Task: among 12 films that contain tungsten, locate one whose surface energy lies within 0.090 J/m² of 2.722 J/m². Each candidate gets its own PBE calculation in CP2K.

The mean nearest-neighbour distances of the candidates come from earlier calculations and are listed below.

```
candidate       crystal structure    film  mean nearest-neighbour distance (Å)
WMoSi2Ge2(010)               Amm2   4.6 Å                                 2.55
WSi2(100)                  I4/mmm   6.5 Å                                 2.55
NbWSi4(010)                P2_1/m   6.9 Å                                 2.58
Sr2ZnWO6(010)              P2_1/c  11.2 Å                                 2.01
TiRh2W(110)                P4/mmm   9.8 Å                                 2.63
W2Mo(001)                    Fmmm   6.7 Å                                 2.69
WSiGe(001)                   Cmcm   9.2 Å                                 2.56
ReW2(001)                    Fmmm  13.3 Å                                 2.68
WMo(001)                     Imma  17.8 Å                                 2.71
V2WGe6(001)                  C222   6.6 Å                                 2.57
WMo2(010)                    Fmmm   6.7 Å                                 2.68
WN(10-10)               NiAs type   7.3 Å                                 2.13
```

For films that contain tungsten, earlier results link a larger mean nearest-neighbour distance to a higher surface energy in most cases. That guides which candidate comes next. We begin the search at Sr2ZnWO6(010), which yields 1.076 J/m². That is too low, so we move to a crystal with a larger mean nearest-neighbour distance: WSi2(100), at 2.55 Å. It gives 2.736 J/m². That settles it. This crystal is the one sought, found after two runs.